Target lattice parameter a for LiW2O4 (spinel): search over pressure

The pressure is sought at which LiW2O4 (spinel) has a lattice parameter a of 8.226 Å, to within 0.006 Å. The lattice parameter a is calculated with PET-OMAD-S using UPET 0.3.1. Calculations are available only at the following settings: 0, 3, 6 and 9 GPa.

Run 1 is made at 0 GPa and gives 8.271 Å.

It is known that pressure usually shortens the lattice parameters. As the value was too high, the search moved to 3 GPa, and the result was 8.226 Å.

The result agrees with the target of 8.226 Å within the tolerance, so no further runs were made.